This section searches 11 crystals that contain tungsten for a Young's modulus of 238.21 GPa ± 9.00 GPa. Calculations use SevenNet-0 in SevenNet, one candidate at a time. Values of the mean nearest-neighbour distance, known from earlier calculations, are:

| candidate | structure | mean nearest-neighbour distance (Å) |
|---|---|---|
| ZrHfW2C4 | C2/m | 2.22 |
| WSiGe | I4mm | 2.66 |
| TiTaW2Mo4 | R-3m | 2.72 |
| TaWMo2N2 | P2_1/m | 2.16 |
| TaNb3W4Mo4 | Cm | 2.71 |
| VW2MoC4 | Pmm2 | 2.17 |
| WGe2 | I4/mmm | 2.69 |
| NbWSi2 | Pmc2_1 | 2.56 |
| ZrHfW2Mo2 | Imm2 | 2.84 |
| HfW3Mo2N6 | C2/m | 2.17 |
| TaW2C3 | P-6m2 | 2.22 |

Trend used for selection, valid for crystals that contain tungsten: a larger mean nearest-neighbour distance usually goes with a lower Young's modulus, according to earlier results. HfW3Mo2N6 is calculated first. Result: 336.19 GPa. Too high. Next candidate with a larger mean nearest-neighbour distance: NbWSi2 (2.56 Å), result 139.76 GPa. Below target. A candidate with a smaller mean nearest-neighbour distance is taken: ZrHfW2C4, mean nearest-neighbour distance = 2.22 Å, giving 237.68 GPa. Search complete: this crystal meets 238.21 GPa.